This section searches 12 crystals that contain magnesium for one with an effective electron mass of 0.36 mₑ. A deviation of 0.01 mₑ is allowed. Each candidate is calculated separately with PBEsol in VASP. The next table shows one value per candidate. It is the band gap, taken from earlier calculations.

<table>
<tr><th>candidate</th><th>band gap (eV)</th></tr>
<tr><td>Mg5Zn3TeSeS6 (Cm)</td><td>1.287</td></tr>
<tr><td>MgZnSi2GeO8 (Cm)</td><td>2.372</td></tr>
<tr><td>Mg4Si3SnN8 (P3m1)</td><td>0.835</td></tr>
<tr><td>MgVSbO6 (Cm)</td><td>1.839</td></tr>
<tr><td>Na2Mg2SbAs (Pmma)</td><td>1.000</td></tr>
<tr><td>Mg4CdSe4S (Imm2)</td><td>2.049</td></tr>
<tr><td>CsMgBi (P4/nmm)</td><td>0.552</td></tr>
<tr><td>Mg5Cd3S8 (P-4)</td><td>2.363</td></tr>
<tr><td>MgSiN2 (Pna2_1)</td><td>4.056</td></tr>
<tr><td>Sr3MgSe4 (Pm-3m)</td><td>0.706</td></tr>
<tr><td>Mg5HgTe4Se2 (P3m1)</td><td>0.571</td></tr>
<tr><td>Mg2ZnCdSe4 (Pm)</td><td>1.331</td></tr>
</table>

The choice of candidate follows earlier results. For crystals that contain magnesium, the band gap and the effective electron mass mostly rise together.

The first crystal to be calculated is Mg5HgTe4Se2. It gives 0.11 mₑ. This is too low. The next choice is Na2Mg2SbAs, which has a larger band gap of 1.000 eV. Its result is 0.14 mₑ. This result is too low. So the next candidate should have a larger band gap. I chose Mg5Zn3TeSeS6, with a band gap of 1.287 eV. It gives 0.20 mₑ. From the last two results, a straight line points to a band gap near 2.052 eV. Among those left, Mg4CdSe4S has the closest value, 2.049 eV. The calculation gives 0.19 mₑ. With Mg4CdSe4S, the search moved in the wrong direction. This goes against the rule of thumb. Other things besides the band gap must matter. The next step follows. Since the value is too low, the search moves to a larger band gap. The next candidate is Mg5Cd3S8, with 2.363 eV. It gives 0.22 mₑ. A linear estimate from the last two results gives a band gap of about 3.828 eV. The closest remaining candidate is MgSiN2, at 4.056 eV. Its result is 0.36 mₑ. The result lies within the tolerance. This crystal is the answer, found after six runs.